To pin down the biaxial strain in the (001) plane at which Ni6SiGe (P4/mmm) had a volume per atom of 10.27 Å³, within 0.02 Å³, a series of PBEsol runs was made in VASP. Only a fixed set of settings was available for the simulations: -3.6, -2.4, -1.2 and 0 %.

The initial run was made at 0 % and gave 10.66 Å³.

With the current value too high, the search drew on a basic fact: stretching a crystal usually gives it more volume. Following it, the next run was made at −2.4 % and gave 10.41 Å³.

Drawing a straight line through the two latest results suggested about −3.7 %. The nearest setting, −3.6 %, gave 10.27 Å³.

That settled it. The result lay within the tolerance, and three runs had been enough.